**The maximum zone-centre phonon frequency without LO shift of crystals that contain tin: a screening for a specified value**

This search aims to identify, among 12 crystals that contain tin, one whose maximum zone-centre phonon frequency without LO shift equals 479 cm⁻¹ within 20 cm⁻¹. The maximum zone-centre phonon frequency without LO shift of each candidate is computed individually with LDA in CP2K. For all candidates, the mean atomic mass is available beforehand, as listed below.

| candidate | mean atomic mass (u) |
|---|---|
| Ge2SnS3 (Cm) | 60 |
| SnPbSe2 (P4/nmm) | 121 |
| SnSe (P4/nmm) | 99 |
| Si5Sn (I-4m2) | 43 |
| Cd3SnBr8 (P-6m2) | 91 |
| Si2SnCO8 (P-4m2) | 26 |
| ZrSnS4 (P2/m) | 56 |
| Zr2TiSnS8 (P2/m) | 50 |
| TiSnN2 (R-3m) | 49 |
| MoSnS4 (P-6m2) | 57 |
| NiSn (Pnma) | 89 |
| SnP2 (P2_1/m) | 60 |

Earlier results for crystals that contain tin show that those with a higher mean atomic mass mostly have a lower maximum zone-centre phonon frequency without LO shift. This guides the choice of candidates.

The first calculation concerns ZrSnS4. Its maximum zone-centre phonon frequency without LO shift comes out at 336 cm⁻¹. This is below the target, so a crystal with a lower mean atomic mass is taken next. The choice is Si5Sn, whose mean atomic mass is 43 u, and it gives 487 cm⁻¹. This crystal is therefore the one sought, and the search ends here.